This search asks which thickness of a film with (10-10) faces gives AlP (wurtzite) a mean nearest-neighbour distance of 2.3382 Å, with a tolerance of 0.0020 Å. The answer comes from a series of calculations with PET-MAD-S 1.6 in UPET 0.3.1. Only 6.7, 10, 13.4 and 16.7 Å are available as settings for the runs, and any answer must be chosen from among them.

The first run is made at 6.7 Å and gives a value of 2.2927 Å. Since the first run sat at the edge of the available settings and its value was too low, all remaining candidates lie on one side. Of these, 10 Å comes next, and it gives 2.3163 Å. We moved the right way, but the target has not been reached yet. The next run, further on at 13.4 Å, gives 2.3295 Å. Since the direction was right but the distance too small, the next run is at 16.7 Å, which yields 2.3376 Å. That result is close enough to the target, 2.3382 Å, and the search ends after four runs.

All the runs from this walk-through are gathered in the next table, listed from first to last.

\begin{tabular}{lr}
\hline
thickness (Å) & mean nearest-neighbour distance (Å) \\
\hline
6.7 & 2.2927 \\
10 & 2.3163 \\
13.4 & 2.3295 \\
16.7 & 2.3376 \\
\hline
\end{tabular}